**Finding the pressure that gives BiO2 (P4_2/mnm) a chosen lattice parameter a**

For BiO2 (P4_2/mnm) we are looking for the pressure that gives a lattice parameter a of 5.0213 Å, with a tolerance of 0.0050 Å. The calculations use LDA in VASP 6.6.1. The settings we can run are 0, 2, 4 and 8 GPa, and those are the only ones available to us.

The first run is at 0 GPa, and it gives 5.0790 Å. Here the physics tells us where to go: pressure usually shortens the lattice parameters. Our value is too high, so we step to 4 GPa and get 5.0230 Å. Close enough, so no further runs are needed.